Locating the biaxial strain in the (0001) plane at which Ba2CuClO2 (R-3m) attains a required in-plane stress

To identify the biaxial strain in the (0001) plane giving an in-plane stress of 1.505 GPa (tolerance 0.200 GPa) for Ba2CuClO2 (R-3m), we performed PBEsol calculations in VASP at several settings. Runs are available at -2, -1, +1 and +2 % and at no other settings.

A calculation at +1 % gives a value of 0.812 GPa.

The value obtained so far is too low. Since more stretching needs more tensile stress, the next run was made at +2 %, which gives 1.602 GPa. This lies within the tolerance, and the search ends here.